This entry tracks the search for the biaxial strain in the (11-20) plane that brings the mean nearest-neighbour distance of Mn2SeS (R-3m) to 2.5160 Å, within 0.0010 Å, using PBEsol calculations in the unnamed code. Runs exist for 0, +1.2, +2.4 and +3.6 % and for no other settings.

The first run, at 0 %, gives 2.4997 Å. The value so far is too low. Since stretching a crystal usually moves its atoms apart, the next setting to try is +1.2 %, which gives 2.5078 Å. From the last two runs, a linear estimate gives roughly +2.4 %. The next run is at +2.4 %, the nearest available, and gives 2.5155 Å. That counts as a match for the target, and the search ends here after three runs.